Which of 8 crystals of space group P-6 that contain tellurium has a band gap of 1.220 eV, within 0.060 eV? The band gap is calculated with PBEsol in GPAW 26.7.0, one candidate at a time.

For each candidate, the mean atomic mass is known in advance. The table lists it.

| candidate | mean atomic mass (u) |
|---|---|
| Ba2MgTe3 | 114 |
| Ba2FeTe3 | 119 |
| LiY3TeSeS3 | 64 |
| KY3TeSeS3 | 68 |
| NaY3TeSeS3 | 66 |
| Y3CuTeSeS3 | 70 |
| Y3AgTeSeS3 | 75 |
| Ba2CuTe3 | 120 |

Earlier results for crystals of space group P-6 that contain tellurium show that those with a higher mean atomic mass mostly have a smaller band gap. This guides the choice of candidates.

Run 1: Y3AgTeSeS3, with a band gap of 1.612 eV. Above target, so the next candidate is Ba2MgTe3, with a higher mean atomic mass of 114 u. It gives 1.225 eV. This crystal is the one sought, and the search stops after two runs.